# Worked example: choosing from crystals that contain cadmium by bulk modulus

We are given 11 crystals that contain cadmium and wish to find one whose bulk modulus lies within 1 GPa of 119 GPa. The bulk modulus is computed for a single candidate at a time, with PET-OMAD-S in UPET 0.3.1. Earlier calculations have provided the mean nearest-neighbour distance for every candidate. These are collected in the following table.

```
candidate              mean nearest-neighbour distance (Å)
Cd8TeSe3S4 (P3m1)                                    2.563
Cd2SiGeAs3P (P1)                                     2.381
LiCdBi (half-Heusler)                                2.942
Zn2Cd3HgTe6 (Cm)                                     2.710
Zn2Cd2TeSeS2 (Fmm2)                                  2.450
Cd2HgTe3 (P3m1)                                      2.815
Cd4Ge4As3P5 (Cm)                                     2.386
Cd4TeSe2S (Cm)                                       2.601
CdHgW2O8 (P2)                                        1.910
Cd4HgRh2Si (R3m)                                     2.644
Cd4Te3Se (P-4m2)                                     2.752
```

Earlier results for crystals that contain cadmium show that those with a larger mean nearest-neighbour distance mostly have a lower bulk modulus. We use this to guide the choice. The search opens with LiCdBi, which gives 38 GPa. The target has not been reached, and so the next choice is CdHgW2O8, with a smaller mean nearest-neighbour distance (1.910 Å). This gives 119 GPa. With this result we have found the crystal sought, and the search ends.